## Searching crystals of space group Ccce for a crystal of given lattice parameter b

Which of 13 crystals of space group Ccce has a lattice parameter b of 11.6121 Å, within 0.0300 Å? The lattice parameter b is computed one candidate at a time with PET-OMat-S in UPET. The table gives the mean atomic mass, known beforehand for all candidates.

```json
[
  {"candidate": "In4Au", "mean atomic mass (u)": 131},
  {"candidate": "Ga4Au", "mean atomic mass (u)": 95},
  {"candidate": "PdSn4", "mean atomic mass (u)": 116},
  {"candidate": "Al4Au", "mean atomic mass (u)": 61},
  {"candidate": "NiSn4", "mean atomic mass (u)": 107},
  {"candidate": "AuSi4", "mean atomic mass (u)": 62},
  {"candidate": "PtPb4", "mean atomic mass (u)": 205},
  {"candidate": "CuSn4", "mean atomic mass (u)": 108},
  {"candidate": "PtSn4", "mean atomic mass (u)": 134},
  {"candidate": "PtSb4", "mean atomic mass (u)": 136},
  {"candidate": "In4Ni", "mean atomic mass (u)": 104},
  {"candidate": "AuSn4", "mean atomic mass (u)": 134},
  {"candidate": "Al4Pd", "mean atomic mass (u)": 43}
]
```

Among crystals of space group Ccce, those with a higher mean atomic mass have mostly had a larger lattice parameter b in earlier results. That guides which candidate to try.

I started with PtSn4. Its lattice parameter b comes out as 11.6775 Å. Too high. A lower mean atomic mass should help, so In4Au (131 u) comes next and yields 12.2066 Å. In4Au breaks the rule of thumb and moves away from the target. The mean atomic mass isn't everything. Since the value is too high, the next candidate is Ga4Au, whose mean atomic mass is lower (95 u). Result: 11.6071 Å. It matches 11.6121 Å, which ends the search after three runs.